At what share of C replaced by Si does the longitudinal speed of sound of C (diamond) reach 17.8 km/s, within 0.5 km/s? Calculations with PBEsol in VASP are used to answer this. Calculations are available only at 0, 12.5, 50, 87.5 and 100 %.

We start at 100 %, which gives 8.7 km/s. The value from the first run, at the end of the range, is too low. The search therefore continues on the one remaining side with 50 %, which yields 12.1 km/s. The last step went in the right direction but not far enough, so the next run is at 12.5 %. It gives 15.4 km/s.

The target is not yet reached in this direction. At 0 %, further on, the value is 18.0 km/s. With this result inside the tolerance, the search is complete after four runs. Exactly 17.8 km/s would require about 1.0 %, as interpolation between the runs shows.